# Matching a wanted surface energy within films that contain gallium

Which of 11 films that contain gallium has a surface energy of 1.231 J/m², within 0.050 J/m²? The surface energy is calculated with PBEsol in Quantum ESPRESSO 7.5, one candidate at a time.

The table lists the mean nearest-neighbour distance of each candidate, as obtained in earlier calculations.

| candidate | crystal structure | film | mean nearest-neighbour distance (Å) |
|---|---|---|---|
| AlGaInN3(100) | P2_1 | 4.9 Å | 1.907 |
| Y2AlGaN4(010) | Cm | 7.0 Å | 1.950 |
| GaIn3N4(010) | Cm | 8.6 Å | 2.013 |
| AlGa4Sb5(11-20) | R3m | 4.3 Å | 2.608 |
| GaAlN2(110) | P4/mmm | 18.6 Å | 2.058 |
| Sc2AlGa3N6(10-10) | P31m | 9.9 Å | 1.921 |
| GaIn2P3(11-20) | P3m1 | 6.1 Å | 2.431 |
| GaN(10-10) | wurtzite | 5.5 Å | 1.845 |
| Sc5GaN6(010) | C2/m | 14.1 Å | 2.127 |
| Ga5Sb2As2P(11-20) | R3m | 6.2 Å | 2.458 |
| GaAu(100) | Pnma | 12.1 Å | 2.597 |

Among films that contain gallium, those with a larger mean nearest-neighbour distance have mostly had a lower surface energy in earlier results, and the choice of candidates follows this.

Starting with Sc2AlGa3N6(10-10) gives 1.552 J/m². Too high, hence a larger mean nearest-neighbour distance. GaAlN2(110), at 2.058 Å, gives 1.223 J/m². This crystal meets the target 1.231 J/m² within the tolerance and ends the search after two runs.